At which thickness of a film with (110) faces does the mean nearest-neighbour distance of NaCl (rock salt) reach 2.7477 Å, within 0.0060 Å? Calculations with PET-MAD-S 1.6 in UPET 0.3.1 answer this. Runs are possible only at 4, 8.1, 12.1 and 16.1 Å.

The search starts at 12.1 Å with a result of 2.7345 Å.

The result lies below the target, and a single run gives no direction. The run at 4 Å gives 2.6355 Å.

The last step went the wrong way, so the next run is at 16.1 Å, on the other side. It gives 2.7513 Å.

With this result inside the tolerance, the search for 2.7477 Å is complete.